Among 14 films with (11-20) faces, one with an ionisation energy of 5.650 eV, within 0.060 eV, is sought. The ionisation energy is obtained with r2SCAN in GPAW, one candidate per run. The crystal structures were relaxed with PBEsol before these calculations.

Earlier calculations give the band gap for every candidate, as shown in the following table.

```
candidate          crystal structure                     film  band gap (eV)
GeTe(11-20)                        –  10 Å, Ge at the surface          0.683
SiGe2C(11-20)                   P3m1                    7.1 Å          0.306
AlGa2AsP2(11-20)                P3m1                    5.9 Å          0.607
GaInP2(11-20)                    R3m                    4.0 Å          2.127
GaIn2As3(11-20)                 P3m1                    8.4 Å          1.309
Si5Sn(11-20)                    P3m1          4.0 Å, H-capped          2.317
ZnCd2Te2Se(11-20)               P3m1                    8.8 Å          1.857
Li2In2TeS3(11-20)                  –   8 Å, Te at the surface          2.293
GaInAsN(11-20)                  P3m1                    7.5 Å          0.877
LiScS2(11-20)                  P-6m2                    4.3 Å          2.420
AlGaAsN(11-20)                  P3m1                    7.1 Å          0.828
SiGe2Sn(11-20)                   R3m          6.2 Å, H-capped          1.595
SiGeSn2(11-20)                   R3m          8.6 Å, H-capped          1.307
CdS(11-20)                  wurtzite                   10.3 Å          2.187
```

Among films with (11-20) faces, a larger band gap has mostly gone with a higher ionisation energy in earlier results. The choice of candidates follows this trend.

The first calculation, for GaInAsN(11-20), yields an ionisation energy of 5.284 eV. To bring the value up, GaIn2As3(11-20) is calculated next, with a larger band gap of 1.309 eV. It yields 5.180 eV. Against the trend, GaIn2As3(11-20) moves the result away from the target. The search continues, with band gap treated as a guide rather than a rule. Since the value is below the target, a crystal with a larger band gap is chosen next. This is ZnCd2Te2Se(11-20) (1.857 eV), which gives 5.615 eV. This crystal meets the target, which ends the search.